# Finding a crystal of a chosen band gap among crystals of space group P31m that contain nitrogen

Which of 9 crystals of space group P31m that contain nitrogen has a band gap of 2.732 eV, within 0.100 eV? Candidates are calculated one after another with PBE, run in VASP 6.6.1. A separate PBEsol relaxation preceded these calculations. The mean atomic mass of each candidate is already known and is listed below.

```
candidate	mean atomic mass (u)
B6PN5	13.8
Al2Ga3InN6	38.5
AlIn5N6	57.1
Al5InN6	27.8
In6PN5	65.8
Sc2AlGa3N6	34.2
ScAl2Ga3N6	32.7
Ga6PN5	43.3
Al6PN5	21.9
```

The choice was guided by earlier results for crystals of space group P31m that contain nitrogen: where the mean atomic mass is higher, the band gap is mostly smaller.

Al5InN6 is calculated first. Its band gap comes out as 3.078 eV.

Above target, so the next candidate has a higher mean atomic mass: ScAl2Ga3N6 at 32.7 u, giving 2.787 eV.

The target of 2.732 eV is met by this crystal. The search is complete after two runs.